The aim here is to find the biaxial strain in the (001) plane at which In2BiBr (Imm2) has a volume per atom of 30.71 Å³, give or take 0.03 Å³. Each run uses PBEsol in the unnamed plane-wave code. For this, the options are 0, +0.75, +1.5 and +2.25 %, with nothing outside that list.

We start at 0 %, which gives 30.05 Å³. +1.5 % comes next, because the value is too low and stretching a crystal usually gives it more volume. This run gives 30.52 Å³. The last two runs, joined by a straight line, suggest about +2.11 %. At +2.25 %, the nearest setting on offer, the result is 30.71 Å³. This result is within tolerance, and the search is done.

For reference, the runs described so far are collected below in the order in which they were made.

```
strain (%)  volume per atom (Å³)
0                          30.05
1.5                        30.52
2.25                       30.71
```